Calculations with r2SCAN+D3(BJ)-ATM in the unnamed code, one candidate at a time, should find which of 14 crystals that contain silicon has an electronic permittivity of 2.29 within 0.20. We know the minimum direct gap of each candidate from earlier calculations, and the table shows these values.

| candidate | structure | minimum direct gap (eV) |
|---|---|---|
| SiSeS | P3m1 | 1.80 |
| SiO2 | P3_221 | 6.94 |
| La2Si2O7 | P2_1/m | 5.52 |
| Zn2SiSnO6 | R3 | 2.92 |
| SiO2 | rutile | 6.60 |
| Hf2SiSnO8 | I-4m2 | 4.23 |
| Si3N4 | P31c | 5.41 |
| Zr2SiGeO8 | I-4m2 | 5.49 |
| TiSiO4 | I-4m2 | 2.83 |
| Cs2SiF6 | Fm-3m | 8.18 |
| SiGeSn2O8 | I-4m2 | 2.59 |
| HfZn2SiO6 | R3 | 4.22 |
| Ti2SiGeO8 | I-4m2 | 3.15 |
| MgSiAs2 | I-42d | 1.49 |

The choice follows a trend from earlier results for crystals that contain silicon: those with a larger minimum direct gap mostly have a lower electronic permittivity.

Starting with SiO2 (rutile), we find an electronic permittivity of 3.25. Too high, so we pick a crystal with a larger minimum direct gap, namely Cs2SiF6 at 8.18 eV. It yields 1.98. This is too low, so the next candidate has a smaller minimum direct gap: SiO2 (P3_221), with 6.94 eV. It gives 2.41. That matches the target of 2.29, and the search stops after three runs.